Among 8 crystals of space group Fm-3m, the search looks for one whose formation energy comes to -2.08 eV/atom, give or take 0.10 eV/atom, calculating candidates one by one with PBEsol in SIESTA 5.4.2. Each candidate's mean nearest-neighbour distance has been calculated before, and those values are collected below.

```
candidate,mean nearest-neighbour distance (Å)
Ca6GeO8,2.1806
KGa3,3.0449
Ba2NiWSe6,2.6624
Ba6GeO8,2.3767
GeF3,1.8878
Sr6GeO8,2.2789
Li3La,3.2109
Cs2PbClF6,2.4322
```

Earlier results for crystals of space group Fm-3m offer a useful guide: among them, a larger mean nearest-neighbour distance mostly goes with a higher formation energy. That pattern shapes the choice of which candidate to try.

The first candidate is Ca6GeO8, and its formation energy comes out at -2.89 eV/atom. Since the value is below the target, the search moves to a crystal with a larger mean nearest-neighbour distance, namely Cs2PbClF6 (2.4322 Å), which gives -2.09 eV/atom. This result is close enough to the target of -2.08 eV/atom, which makes this crystal the one sought.